In this example we had 12 sheets that contain tellurium and wanted to find one with an energy above the bulk of 0.411 J/m², within 0.010 J/m². We calculated the energy above the bulk with CHGNet 0.3.0+D3(BJ) in the chgnet package, one candidate at a time. Before starting, we collected the layer spacing of every candidate from earlier calculations, as shown in the following table.

| candidate | form | layer spacing (Å) |
|---|---|---|
| BiSbTe3 | 3 layers | 10.165 |
| W2TeS3 | 2 layers | 6.459 |
| Sb2Te2Se | 2 layers | 10.114 |
| Bi2Te3 | 2 layers | 10.333 |
| MnBi2Te4 | 2 layers | 13.951 |
| MnBi2Te2Se2 | 2 layers | 13.662 |
| Sb2Te3 | 2 layers | 10.346 |
| WTeSe | 3 layers | 6.689 |
| Sb4Te3Se3 | 2 layers | 9.940 |
| As2Te3 | 2 layers | 7.293 |
| Ga2TeSe | 2 layers | 8.197 |
| MoTeSe | 2 layers | 6.579 |

We used a trend seen in earlier results for sheets that contain tellurium: those with a larger layer spacing mostly had a lower energy above the bulk. This guided which candidate we picked.

As the first candidate we took BiSbTe3. The result was 0.382 J/m². This was too low, so next we chose a crystal with a smaller layer spacing: Sb4Te3Se3, whose layer spacing is 9.940 Å. It gave 0.387 J/m². We were below the target. Following the rule of thumb, we tried Ga2TeSe, whose layer spacing of 8.197 Å is smaller. The result was 0.418 J/m². This was the crystal we had been looking for, so the search stopped here.